The aim is to find the biaxial strain in the (0001) plane at which Al2SbAs (R3m) has a volume per atom of 27.0 Å³, within 0.1 Å³. Method: PBE+D3 in CP2K. Runs are possible only at the following settings: -1.6, -0.8, 0, +0.8 and +1.6 %.

Starting at 0 % gives 26.3 Å³. The value so far is too low. Since stretching a crystal usually gives it more volume, the next setting is +0.8 %. It gives 26.6 Å³.

A straight line through the last two runs reaches the target at about +1.87 %. The nearest available setting is +1.6 %, which gives 27.0 Å³. That result is close enough to 27.0 Å³. The search stops after three runs.